### Finding the share of Ag replaced by Au that gives Ag (fcc) a set volume per atom

Target: a volume per atom of 16.843 Å³ for Ag (fcc), within 0.020 Å³. Calculations with PBEsol in VASP search over share of Ag replaced by Au. Only the settings 0, 25, 50, 75 and 100 % are available for runs.

Run one: 25 %, with 16.667 Å³. This is below the target. To find the direction, a second run follows at 0 %, giving 16.620 Å³. The value moved away from the target, so the search turns to 50 %: 16.741 Å³. A linear estimate from the last two runs puts the target near 92 %. The closest setting, 100 %, yields 16.998 Å³. On a straight line through the last two points, the target lies at about 70 %. A run at the nearest setting, 75 %, gives 16.855 Å³. That meets the target of 16.843 Å³ within tolerance. The search stops here, after five runs.